The aim of this numerical experiment is to find, among 9 crystals of three elements, one whose formation energy is -0.667 eV/atom within 0.100 eV/atom. The formation energy is calculated with SevenNet-0 in SevenNet, one candidate at a time.

The table below gives, for each candidate, the mean nearest-neighbour distance obtained in earlier calculations.

```
candidate,mean nearest-neighbour distance (Å)
HfTi3O8 (I-42m),1.91
MgSnN2 (R3m),2.07
Al2CuPt (P4/mmm),2.65
Sn2SeS (R-3m),2.96
Ti3Ta4C7 (Cm),2.18
ZrAl2O5 (Cmcm),1.90
GaInSb2 (C2/m),2.90
In2Pt8Te (P4/mmm),2.80
LiGaO2 (Pna2_1),1.90
```

In earlier results for crystals of three elements, those with a larger mean nearest-neighbour distance have mostly shown a higher formation energy too, and the selection of candidates relies on this. As the first candidate we take ZrAl2O5. Its formation energy comes out at -3.094 eV/atom. Since the result lies below the target, we turn to a crystal with a larger mean nearest-neighbour distance, namely In2Pt8Te at 2.80 Å. It gives -0.300 eV/atom. From the last two results on a straight line, the target lies at about 2.68 Å in mean nearest-neighbour distance. The run on Al2CuPt (2.65 Å) gives -0.622 eV/atom. The crystal therefore matches the target within the tolerance and is the one the search was looking for.